At which biaxial strain in the (001) plane does the minimum direct gap of Si2GeN4 (Pm) reach 3.514 eV, within 0.007 eV? We answer this with a series of PBE calculations in VASP. Only the settings -2, -1, 0, +1 and +2 % were available for the calculations, and any answer must be drawn from them.

The first run, at 0 %, gives 3.431 eV. The result lies below the target, and with only one run the direction is unknown, so a second run follows at +2 %, giving 3.217 eV. Following a linear estimate of about -0.8 % from the last two runs, we take the closest available setting, -1 %, which gives 3.500 eV. The direction was right, the distance not yet sufficient, so the next run at -2 % gives 3.536 eV. Between -2 % and -1 %, two neighbouring settings, the result crosses 3.514 eV, but neither value is close enough to count. The best available is -1 %, which gives 3.500 eV. Interpolating linearly between the two suggests that the target would be met at about -1.4 %.

For reference, the runs discussed so far are gathered below in the sequence in which they were performed.

| strain (%) | minimum direct gap (eV) |
|---|---|
| 0 | 3.431 |
| 2 | 3.217 |
| -1 | 3.500 |
| -2 | 3.536 |